## Notes on share of As replaced by Sb and the target volume per atom of GaIn3As3P (Pmm2)

Goal for GaIn3As3P (Pmm2): find the share of As replaced by Sb that gives a volume per atom of 30.1 Å³, to within 0.3 Å³. Runs are done in VASP at the r2SCAN level. We can set up runs at 0, 33.3, 66.7 and 100 % and at no other setting.

Starting at 100 %, the calculation gives 31.1 Å³.
With the first run at the end of the range and the result too high, the search can only go one way. 66.7 % comes next and gives 29.5 Å³.
Between 66.7 % and 100 % the result passes 30.1 Å³, yet both miss the tolerance. There is no setting in between. Best available: 66.7 %, giving 29.5 Å³. By a straight line between the two, the target would be reached at roughly 79 %.